# Finding the strain along [001] under uniaxial stress that gives La2Sn2O7 (Fd-3m) a chosen volume per atom

The task is to find the strain along [001] under uniaxial stress that brings the volume per atom of La2Sn2O7 (Fd-3m) to 13.872 Å³, within 0.008 Å³. Each run is an r2SCAN calculation in the unnamed code. Runs are available only at -3, -2, -1 and 0 %.

The first run, at 0 %, gives 14.030 Å³.

At this point the value is too high. A known fact helps here: stretching a crystal usually gives it more volume. It points the search toward −1 %. The value for −1 % is 13.976 Å³.

The last two runs define a straight line. That line hits the target at roughly −2.9 %. The run at −3 %, the nearest setting, gives 13.867 Å³.

This falls within the tolerance. No further runs are needed.